The runs below seek the share of Se replaced by Te at which TlBiSe2 (R-3m) has a lattice parameter b of 4.50 Å, within 0.01 Å. All of them were carried out with PET-OMAD-S in UPET 0.3.1. Runs can be carried out at 0, 25, 50, 75 and 100 % and at no other settings.

At 75 %, the starting point, the calculation yields 4.42 Å.
The value is below the target. Since one run alone does not tell in which direction to go, a second one follows at 25 %, giving 4.29 Å.
The last step went the wrong way, so the next run is made on the other side, at 100 %, and gives 4.50 Å.
This meets the target of 4.50 Å within the tolerance, and the search stopped after three runs in total.